Among 11 crystals that contain indium, we search for one with an effective electron mass of 0.528 mₑ within 0.050 mₑ, calculating each candidate separately with PBE in CP2K. Earlier calculations provide the minimum direct gap of each candidate, as listed below.

<table>
<tr><th>candidate</th><th>structure</th><th>minimum direct gap (eV)</th></tr>
<tr><td>LaV2InO8</td><td>I-4m2</td><td>2.08</td></tr>
<tr><td>AlInBN3</td><td>P3m1</td><td>0.84</td></tr>
<tr><td>YAl2InO6</td><td>R32</td><td>2.17</td></tr>
<tr><td>ScGa6InN8</td><td>R-3m</td><td>0.76</td></tr>
<tr><td>Zn2GaInO5</td><td>P6_3/mmc</td><td>1.13</td></tr>
<tr><td>YIn4N5</td><td>I4/m</td><td>0.62</td></tr>
<tr><td>InOF</td><td>Fddd</td><td>1.26</td></tr>
<tr><td>Sc3AlIn2N6</td><td>C2/m</td><td>1.84</td></tr>
<tr><td>La2GaInO6</td><td>R-3</td><td>3.01</td></tr>
<tr><td>Li3InMo2As2O14</td><td>P-1</td><td>2.81</td></tr>
<tr><td>ScIn2Cu3O6</td><td>C2/m</td><td>1.15</td></tr>
</table>

For crystals that contain indium, earlier results show that a larger minimum direct gap mostly goes with a larger effective electron mass, and the choice of candidates followed this trend. The first calculation, for InOF, gives 0.210 mₑ. This is too low, so a crystal with a larger minimum direct gap is next: Sc3AlIn2N6, whose minimum direct gap is 1.84 eV. It gives 0.575 mₑ. This crystal meets the target within the tolerance, which ended the search after two runs.